**Computational screening of films that contain yttrium by electron affinity**

Which of 13 films that contain yttrium has an electron affinity of 2.0 eV, within 0.1 eV? We calculate electron affinity for one candidate at a time, at the PBE level with CP2K. Geometry relaxation had been carried out with PBEsol before these calculations. From earlier calculations, the band gap of every candidate is already known and is given in the following table.

```
candidate        crystal structure                    film  band gap (eV)
YScInN3(110)                  I4mm                   7.0 Å          0.902
YSc2In2N5(010)                Immm                   9.3 Å          0.941
La3YO6(11-20)                 P3m1                   3.8 Å          2.777
Y2ScGaN4(11-20)                R3m                   8.2 Å          0.667
Y2Si3N4O3(100)             P-42_1m                  11.4 Å          1.638
YSc4AlN6(110)                    –  9 Å, Al at the surface          0.274
YAgTe2(100)                P-42_1m                  13.8 Å          0.880
YSc4InN6(110)                    –  9 Å, In at the surface          0.464
YAlN2(11-20)                  P3m1                   3.4 Å          1.779
YGa3O6(0001)                     –   9 Å, Y at the surface          1.657
YScIn2N4(010)                   Cm                   6.6 Å          0.346
KY2AgO4(010)                  C2/m                   5.1 Å          1.214
RbYCdAs2(010)               Cmc2_1                  15.0 Å          0.363
```

Earlier results for films that contain yttrium indicate that those with a larger band gap mostly have a smaller electron affinity, which is used to guide the search.

For YScInN3(110), the first candidate, the calculated electron affinity is 2.8 eV. A larger band gap is needed, and Y2Si3N4O3(100) (1.638 eV) is calculated next, returning 2.9 eV. For Y2Si3N4O3(100), the value departs from the target despite the guidance from band gap. Other factors evidently matter, and the search goes on. Next is YAlN2(11-20), whose band gap of 1.779 eV is larger. Its result is 1.9 eV. Since this agrees with the target of 2.0 eV, the search ends with this crystal.